Goal: find the strain along [110] under uniaxial stress that gives Hg2ICl (I4mm) a density of 7.333 g/cm³, to within 0.009 g/cm³. Each run is a SevenNet-0+D3(BJ) calculation in SevenNet. The search is limited to 0, +1, +2 and +3 %. Runs at other settings are not possible.

Starting at 0 % yields 7.446 g/cm³. The value so far is too high. Since stretching a crystal usually lowers its density, the next setting is +2 %. It gives 7.331 g/cm³. This lies within the tolerance of the target. The search took two runs. An interpolation between runs puts exactly 7.333 g/cm³ at about +1.97 %.